Question: what biaxial strain in the (001) plane gives YSc7N8 (P2/m) a volume per atom of 11.11 Å³, within 0.05 Å³? The runs below use PBEsol as implemented in Quantum ESPRESSO 7.5. The settings I can compute are limited to -4.5, -3, -1.5 and 0 %.

My first run is at -4.5 %. It gives 10.74 Å³.

Result so far: too low. It is known that stretching a crystal usually gives it more volume, which points to -3 %. That run gives 11.00 Å³.

The value moved the right way but stopped short, so I try 0 %, further along. It gives 11.53 Å³.

The results at -3 % and 0 % bracket the target. I try -1.5 % in between and get 11.27 Å³.

The search ends without a match. Results for -3 % and -1.5 %, adjacent settings, fall on either side of 11.11 Å³, and both are outside the tolerance. -3 % comes closest at 11.00 Å³. Interpolating linearly between them, I estimate the target setting at about -2.4 %.